AlRu (CsCl type): adjusting share of Al replaced by Ti to reach a chosen density of states near the Fermi level

Goal: find the share of Al replaced by Ti at which the density of states near the Fermi level of AlRu (CsCl type) reaches 0.28 states/eV per atom, within 0.02 states/eV per atom. We run PBEsol calculations in Quantum ESPRESSO. The only settings we can calculate are 0, 25, 50, 75 and 100 %.

At 0 % the calculation returns 0.74 states/eV per atom. Since the first run already uses an extreme setting and its value is too high, the search can only move one way. 25 % is next and gives 0.63 states/eV per atom.

Still short of the target after a step in the right direction. A run further on, at 75 %, gives 0.37 states/eV per atom. We fit a straight line to the last two runs, which hits the target near 92 %. The run at 100 %, closest to that, gives 0.28 states/eV per atom. This meets the target of 0.28 states/eV per atom, so no further runs are needed.